### A step-by-step screen of films that contain cobalt for a wanted maximum atomic spin moment

This search asks which of 12 films that contain cobalt reaches a maximum atomic spin moment of 1.1 μB, with a tolerance of 0.1 μB. The calculations use rVV10 in VASP 6.6.1 and treat the candidates one by one. It is important to know that the atomic positions and cell shapes came from an earlier relaxation with PBEsol.

The density of states near the Fermi level of each candidate is already known from earlier calculations, and the table below lists it.

| candidate | crystal structure | film | DOS within 0.2 eV of the Fermi level (states/eV per atom) |
|---|---|---|---|
| CaCo2As2(101) | – | 11 Å, As at the surface | 0.68 |
| Co4AgPd(110) | – | 7 Å, Ag at the surface | 0.91 |
| Cr6Co(111) | – | 11 Å, Co at the surface | 0.88 |
| Ti2CoO3(11-20) | – | 8 Å, Co at the surface | 0.42 |
| Co4PdIr(110) | – | 7 Å, Ir at the surface | 1.27 |
| AlCo2Cu2(110) | Imm2 | 8.3 Å | 0.75 |
| Co4CuPd(110) | – | 7 Å, Cu at the surface | 0.94 |
| CoNi2(0001) | P-3m1 | 18.0 Å | 1.24 |
| ThCo2Si2(100) | I4/mmm | 4.0 Å | 0.58 |
| Ca3Co6Sb2As4(101) | – | 11 Å, Sb at the surface | 0.82 |
| Co2Pd(110) | – | 7 Å, Pd at the surface | 1.09 |
| Ca3Co6As4P2(101) | – | 11 Å, P at the surface | 0.65 |

A helpful pattern comes from earlier results for films that contain cobalt: when the density of states near the Fermi level is higher, the maximum atomic spin moment is mostly larger too. We use this to decide where to look.

1. For Co4AgPd(110), the first candidate, the result is 1.8 μB.
2. Since the result is too high, the next candidate should have a lower density of states near the Fermi level. CaCo2As2(101), at 0.68 states/eV per atom, gives 0.2 μB.
3. From a linear estimate based on the last two results, the target lies at a density of states near the Fermi level of about 0.81 states/eV per atom. Among those left, Ca3Co6Sb2As4(101) is nearest (0.82 states/eV per atom) and gives 0.0 μB.
4. With Ca3Co6Sb2As4(101), the value went the wrong way, so the density of states near the Fermi level cannot be the only thing that counts. The search goes on. Since the result is too low, the next candidate should have a higher density of states near the Fermi level. Cr6Co(111), at 0.88 states/eV per atom, gives 1.1 μB.

So this is the crystal we were looking for, with a result close enough to 1.1 μB. The search took four runs.